This search looks for the pressure that brings the density of InP (zinc blende) to 4.77 g/cm³. A deviation of up to 0.01 g/cm³ is accepted. All runs use r2SCAN in VASP 6.6.1. Runs were possible only at the settings 0, 1, 2 and 3 GPa.

A first calculation at 3 GPa returns 4.90 g/cm³. The result so far is too high. It is known that pressure raises the density. The next run therefore uses 2 GPa. It gives 4.83 g/cm³. Fitting a straight line to the last two runs points to about 1.1 GPa. We take 1 GPa as the nearest option. The result is 4.77 g/cm³. The tolerance is met, and the search stops after three runs.

The following table repeats each run from the text above in sequence.

```
pressure (GPa)  density (g/cm³)
3                          4.90
2                          4.83
1                          4.77
```